### Setting the lattice parameter b of B3AsP2 (Pmm2) by adjusting the pressure

For B3AsP2 (Pmm2), I determine with GFN1-xTB calculations in tblite 0.8.0 the pressure at which the lattice parameter b comes to 9.729 Å within 0.010 Å. For this question I was limited to 0, 4, 8 and 16 GPa.

At 0 GPa, the first calculation yields 9.811 Å.

At this point my result was too high. It is known that pressure usually shortens the lattice parameters, so the next setting I chose was 8 GPa, and it yielded 9.664 Å.

Drawing a straight line through the two most recent results, I place the target at about 4.5 GPa. The calculation at 4 GPa, the closest setting available, yields 9.734 Å.

This matches the target of 9.729 Å within the tolerance, so I stopped the search after three runs.